Selection of a crystal from crystals of space group C2/m by its bulk modulus

The aim is to find which of 10 crystals of space group C2/m has a bulk modulus of 309 GPa within 9 GPa. Calculations with SevenNet-l3i5 in SevenNet 0.13.0 treat the candidates one after the other.

Earlier calculations give the following values of volume per atom for the candidates.

| candidate | volume per atom (Å³) |
|---|---|
| Sc2NbCoO6 | 12.51 |
| Ni2PdPt | 13.52 |
| HfTi4N5 | 10.06 |
| CsSrFe4As4 | 19.98 |
| ZnSiO3 | 9.82 |
| AlInCu2O4 | 12.18 |
| Ti4NbN5 | 9.87 |
| TaSbO5 | 14.13 |
| Al5In | 18.53 |
| LuScTi2O7 | 13.89 |

The choice of candidates follows a trend seen in earlier results for crystals of space group C2/m. In these, a larger volume per atom usually comes with a lower bulk modulus. We start with CsSrFe4As4 and obtain a bulk modulus of 64 GPa. The value falls short of the target. We therefore choose Ti4NbN5, whose volume per atom is smaller at 9.87 Å³, and obtain 308 GPa. The crystal thus meets the target of 309 GPa, and no further candidate is needed.